This section seeks the biaxial strain in the (0001) plane for which TiFeBi2O6 (R-3) attains a mean nearest-neighbour distance of 2.078 Å, allowing a deviation of 0.002 Å. The mean nearest-neighbour distance is calculated with r2SCAN using VASP. Runs were possible at -3, -1.5, 0, +1.5 and +3 % only, and the discussion below is confined to these settings.

The first calculation, at -1.5 %, gives 2.056 Å.

At 0 %, the calculation gives 2.071 Å. This setting was selected because the preceding value was too low and because stretching a crystal usually moves its atoms apart.

Although the change went the right way, it fell short of the target, so the setting is advanced to +1.5 %. The result there is 2.079 Å.

This is sufficiently close to the target value of 2.078 Å, and the search ends here.